# Minimum direct gap of Na2SrSnO4 (P-6m2) as a function of strain along [0001] under uniaxial stress

For Na2SrSnO4 (P-6m2), the strain along [0001] under uniaxial stress is sought at which the minimum direct gap equals 2.67 eV, within 0.01 eV. Calculations with G0W0@PBE, carried out in VASP, provide the answer. These calculations start from structures that had been relaxed with PBE. The available settings are restricted to -1.6, -0.8, 0, +0.8 and +1.6 %, and no intermediate values can be computed.

A first calculation at +1.6 % yields 2.71 eV. A value that is too high at the extreme setting used first confines the search to one side. Accordingly, the next run is made at +0.8 % and gives 2.67 eV. This value lies within the tolerance, so no further runs are needed.